Sought among 10 crystals of three elements: an effective hole mass of 0.886 mₑ, within 0.020 mₑ. Candidates are calculated one at a time with LDA in SIESTA. The structures used had been relaxed with r2SCAN+D3(BJ). The band gap of the candidates, from earlier calculations:

\begin{tabular}{lrr}
\hline
candidate & structure & band gap (eV) \\
\hline
Hf3Se5S & P31m & 0.5 \\
Mo4Se3S5 & Cm & 0.8 \\
Si3GeS8 & I-42m & 1.0 \\
ZnSn3O4 & I4mm & 1.2 \\
Zr2HfS6 & P-31m & 0.8 \\
W3MoS8 & Imm2 & 0.9 \\
ZrHf4Se10 & C2/m & 0.4 \\
Ga3Te2S & C2/m & 0.9 \\
Ga3InSe4 & Cm & 0.6 \\
Hg4Se3S & Cm & 1.0 \\
\hline
\end{tabular}

Among crystals of three elements, those with a larger band gap have mostly had a larger effective hole mass in earlier results, which guides the search.

For Mo4Se3S5, the first candidate, effective hole mass is 0.824 mₑ.

Since the target is undershot, the next candidate is W3MoS8, whose band gap is larger at 0.9 eV, and it returns 0.693 mₑ.

Against the rule of thumb, the result for W3MoS8 moved away from the target. Band gap alone does not decide it. Search continues. Since the result falls short, the next pick has a larger band gap: Si3GeS8 at 1.0 eV, yielding 0.888 mₑ.

Match found after three runs: this crystal meets 0.886 mₑ within tolerance.